Target density in crystals of two elements: candidate search

The question is which of 10 crystals of two elements reaches a density of 5.09 g/cm³ within 0.30 g/cm³. Calculations with PBE in VASP address one candidate at a time. Known mean atomic mass for all candidates:

```
candidate            mean atomic mass (u)
InSe (C2)                           96.90
Hf3H (Cu3Au type)                  134.12
Hf2B (antifluorite)                122.60
YB (CsCl type)                      49.86
NaB2 (Fmmm)                         14.87
Sb3Se (Cu3Au type)                 111.06
CuI (rock salt)                     95.22
Ti3S2 (R-3m)                        41.54
Ta3P2 (Fmmm)                       120.96
RuB3 (Cu3Au type)                   33.38
```

Among crystals of two elements, a higher mean atomic mass mostly goes with a higher density, according to earlier results. The search uses this.

The first candidate is Sb3Se, with a density of 7.18 g/cm³. A candidate with a lower mean atomic mass should bring the value down. The next one is CuI, whose mean atomic mass is 95.22 u, and it gives 6.68 g/cm³. By a linear estimate from the last two results, the target lies at about 44.85 u in mean atomic mass. Next is Ti3S2 (41.54 u): 4.33 g/cm³. Linear estimate: target at mean atomic mass ≈ 58.90 u. The closest remaining candidate, YB at 49.86 u, gives 4.99 g/cm³. This crystal matches the target of 5.09 g/cm³. The search ends after four runs.